We want the biaxial strain in the (001) plane at which CaLiSb (P4/nmm) has a volume per atom of 24.57 Å³, give or take 0.03 Å³. I used PBEsol in VASP 6.6.1 to find it. The settings available to me are 0, +1, +2 and +3 %, and nothing in between.

Starting at 0 %, I got 24.35 Å³. Right now the value is too low. Since stretching a crystal usually gives it more volume, I moved to +1 %. The value there is 24.58 Å³. That result meets the target within the tolerance. No further runs are needed. By interpolation between the runs, 24.57 Å³ falls at about +0.96 %.